The target is an effective hole mass of 0.700 mₑ, with a tolerance of 0.010 mₑ. There are 10 crystals that contain molybdenum to choose from. We calculate them one at a time, with r2SCAN+rVV10 in VASP. Keep in mind how the structures were prepared. They were relaxed earlier with r2SCAN+D3(BJ).

We already know the band gap for every candidate from earlier calculations. Here they are.

| candidate | band gap (eV) |
|---|---|
| VReMo2S8 (Imm2) | 0.63 |
| Mo4Se7S (Cm) | 0.95 |
| WMo3Se2S6 (Cm) | 0.90 |
| W2Mo2Se7S (Pm) | 0.98 |
| Mo2Se3S (P-3m1) | 0.65 |
| Mo4Se3S5 (Cm) | 0.91 |
| WMoS4 (Pmmn) | 1.00 |
| Mo3TeSeS4 (Cm) | 0.92 |
| WMo3S8 (Imm2) | 0.99 |
| Mo2TeSe3 (Imm2) | 0.86 |

Earlier results for crystals that contain molybdenum show a trend. Those with a larger band gap mostly have a smaller effective hole mass. We use this to guide our choice. We start with Mo4Se7S. The calculation gives 0.875 mₑ. This result is too high. So we pick a crystal with a larger band gap. We choose WMoS4, whose band gap is 1.00 eV. It gives 0.695 mₑ. This crystal is the one we wanted. The search ends after two runs.